This search concerns AlN (rock salt) and its band gap. The target is 1.535 eV, with a tolerance of 0.100 eV. The setting to vary is the share of Al replaced by In, and the runs use PBEsol in GPAW. The available settings are limited to 0, 25, 50 and 75 %.

The first setting tried is 0 %. The calculation gives 4.461 eV. With the starting setting at the edge of what is available and its result above the target, the search can only proceed in one direction. It moves to 50 %, where the calculation returns 1.245 eV. One result is above the target and one below, at 0 % and 50 %. The next run uses 25 %, a setting between them. The result is 1.914 eV. The search ends without a match. The target 1.535 eV falls between the results of the neighbouring settings 25 % and 50 %. Neither lies within the tolerance. The best of the two is 50 %, at 1.245 eV. Interpolating linearly, the target would be reached near 39 %.